Calculations with PET-MAD-S 1.6 in UPET are used to find the share of Si replaced by In at which the lattice parameter a of TiTaSi2Ge2 (C2) is 5.03 Å, within 0.01 Å. Runs can be performed at 0, 8.33, 12.5 and 25 % and at no other settings.

At 12.5 %, the first calculation yields 4.95 Å. This is too low, and a single run does not show in which direction to move. A second run is therefore made at 8.33 %, giving 4.93 Å. A straight line through the last two runs reaches the target at about 29.2 %. The nearest available setting, 25 %, gives 5.03 Å. With this result inside the tolerance, the search ends.